For KCl (rock salt), we search for the biaxial strain in the (110) plane that brings the minimum direct gap to 6.77 eV, allowing a deviation of 0.01 eV. All runs use B3LYP in PySCF 2.15.1. These calculations start from structures that had already been relaxed with PBEsol. Only the following settings are available for runs: -2, -1, 0, +1 and +2 %.

The run at 0 % comes first and gives 6.92 eV. The value is above the target. With only one run we do not yet know the direction, so we try -2 % and obtain 6.99 eV. Wrong direction. A run at +1 %, on the other side, yields 6.85 eV. From a straight line through the last two points we estimate +2.7 %. The closest setting available is +2 %, giving 6.77 eV. This is within the tolerance, so +2 % is our answer, with a value of 6.77 eV after four runs.